The aim is to identify the pressure for which ReWSe2S2 (P-6m2) exhibits a lattice parameter a of 3.1754 Å within 0.0040 Å. The calculations employ LDA as implemented in SIESTA. Calculations could be carried out only at 0, 2, 4 and 6 GPa.

An initial calculation at 0 GPa yields 3.2481 Å. The value obtained so far is too high. Since pressure usually shortens the lattice parameters, the next run used 2 GPa, which gave 3.2208 Å. From a linear estimate through the last two points, the target is expected near 5.3 GPa. We therefore run at 6 GPa, the closest available setting, and obtain 3.1732 Å. The value thus meets the target of 3.1754 Å within the stated tolerance, and the search ends here after three runs.